# Determination of the biaxial strain in the (110) plane at which ZrSiS (P4/nmm) attains a specified density

The biaxial strain in the (110) plane at which the density of ZrSiS (P4/nmm) reaches 5.180 g/cm³, within 0.020 g/cm³, is sought. It is determined by calculations with PBEsol in VASP 6.6.1. Only the settings -3, -2, -1 and 0 % can be used for runs.

A first calculation is made at -3 %, with the result 5.302 g/cm³. Because stretching a crystal usually lowers its density, a value that is too high indicates on which side the search should continue. Accordingly, -2 % is tried next, and 5.217 g/cm³ is obtained.

The direction is correct, but a larger step is needed. At 0 %, a value of 5.052 g/cm³ is found. Since the target falls between the values obtained at -2 % and 0 %, a run is made at -1 %, between them, giving 5.134 g/cm³. A setting that meets the tolerance is not found. The target, 5.180 g/cm³, is bracketed by the results for the neighbouring settings -2 % and -1 %. The closer of these is -2 %, which gives 5.217 g/cm³. An estimate of about -1.6 % for the setting that would reach the target is obtained by linear interpolation.